Y2Cl3 (C2/m): reaching a target density by varying the biaxial strain in the (001) plane

The density of Y2Cl3 (C2/m) depends on the biaxial strain in the (001) plane. Which biaxial strain in the (001) plane gives 3.38 g/cm³, within 0.01 g/cm³? PBE calculations in VASP are used to find out. Runs are available only at 0, +1.2, +2.4 and +3.6 %.

The search starts at 0 %. The result is 3.44 g/cm³. The value is too high, and stretching a crystal usually lowers its density. So +1.2 % comes next. It gives 3.37 g/cm³. That is close enough to 3.38 g/cm³. Search done after two runs. Interpolating between the runs gives about +1.03 % for exactly 3.38 g/cm³.